Setting the minimum direct gap of Ga5As2P3 (R3m) by strain along [1-100] under uniaxial stress

At what strain along [1-100] under uniaxial stress does the minimum direct gap of Ga5As2P3 (R3m) reach 0.55 eV, within 0.01 eV? We answer this with vdW-DF2 calculations in SIESTA. The crystal structures had been relaxed beforehand with PBE. The settings open to us are limited to -4.5, -3, -1.5 and 0 %.

We started at 0 %, which gives 0.68 eV.

Starting from an extreme setting gave a value above the target. That leaves only the settings on one side, and −3 % comes next, at 0.61 eV.

From the last two runs, a linear estimate gives roughly −5.6 %. The run at −4.5 %, the closest available, yields 0.55 eV.

That falls within the tolerance, which ends the search after three runs.